Searching among point defects in crystals that contain vanadium for a crystal with a chosen change in volume per atom

Which of 8 point defects in crystals that contain vanadium has a change in volume per atom of 0.410 %, to within 0.100 %? The change in volume per atom is calculated for one candidate after another with LDA in Quantum ESPRESSO. Listed here is distance to the site's neighbours for the candidates, as found in earlier calculations.

```
candidate  crystal structure                      defect  mean distance to neighbours (Å)
Hf2VN3                 P-3m1                      25% Zr                           2.2379
VNi2                    Immm                      10% Pt                           2.5427
Sc2VN3                 P-3m1  Hf-doped, cell of 24 atoms                           2.1530
VO2                 P4_2/mnm   N-doped, cell of 24 atoms                           1.8358
VC                 rock salt                    6.25% Ti                           2.0722
V4AlC3              P6_3/mmc                     16.7% B                           2.0952
TaV2N3                 P-6m2                     8.33% O                           2.0786
ZrVC2                 P4/mmm   P-doped, cell of 32 atoms                           2.3936
```

In earlier results for point defects in crystals that contain vanadium, distance to the site's neighbours and change in volume per atom mostly rise together: a larger distance to the site's neighbours goes with a larger change in volume per atom. This guides the choice.

1. The first candidate is VC with 6.25% Ti, with a change in volume per atom of 0.738 %.
2. Since the result is too high, N-doped VO2 is chosen next for its smaller distance to the site's neighbours of 1.8358 Å, and it gives 0.387 %.

Being within the tolerance, this crystal concludes the search.